Reaching a chosen mean nearest-neighbour distance in RbLuAsI (R3m) by adjusting pressure

For RbLuAsI (R3m), we search for the pressure that yields a mean nearest-neighbour distance of 2.970 Å, allowing a deviation of 0.004 Å. Each trial is a calculation with PBEsol in VASP 6.6.1. Runs can be made at 0, 1, 2 and 4 GPa, but not at values in between or beyond these.

The first run, at 0 GPa, gives 3.017 Å. The result up to this point is too high. It is known that pressure usually brings the atoms closer together, so the setting has to be shifted accordingly, and with 2 GPa the calculation gives 2.970 Å. The result is close enough to the target value of 2.970 Å to fall within the tolerance, and the search is complete after two runs.